Tuning the effective hole mass of K2NaAsCl6 (Fm-3m) by pressure

This section reports on a search for the pressure at which K2NaAsCl6 (Fm-3m) attains an effective hole mass of 1.983 mₑ, with a tolerance of 0.020 mₑ. All runs use PBEsol in GPAW 26.7.0. Runs are possible at 0, 1, 2 and 4 GPa and at no other settings.

The initial run was made at 0 GPa and produced 2.196 mₑ. The first run used the setting at one end of the range, and its value came out too high. That leaves only the settings on one side, so 2 GPa is tried next. It gives 2.045 mₑ. The direction of the last step was correct, but its size was not sufficient. Proceeding further to 4 GPa gave 1.946 mₑ. Between the neighbouring settings 2 GPa and 4 GPa the result passes the target of 1.983 mₑ, yet neither setting lies within the tolerance. The nearest result is that of 4 GPa, namely 1.946 mₑ. Interpolating linearly, the target would be reached at roughly 3.3 GPa.

The runs described above are listed below in the order in which they were carried out.

| pressure (GPa) | hole mass (mₑ) |
|---|---|
| 0 | 2.196 |
| 2 | 2.045 |
| 4 | 1.946 |